# Finding the strain along [100] under uniaxial stress at which GeSnO4 (Cmmm) reaches a target volume per atom

Target: a volume per atom of 11.14 Å³ for GeSnO4 (Cmmm), within 0.02 Å³. Setting to vary: strain along [100] under uniaxial stress. Each value is calculated with PBEsol in VASP 6.6.1. Runs are possible only at 0, +1.5, +3 and +4.5 %.

We start at 0 %. The result is 10.79 Å³.

So far the value is too low. Physics helps here: stretching a crystal usually gives it more volume. The next run therefore uses +3 % and gives 11.01 Å³.

The linear estimate from the last two runs is about +4.8 %. We take +4.5 %, the closest available setting. The result is 11.13 Å³.

Close enough. The search stops after three runs.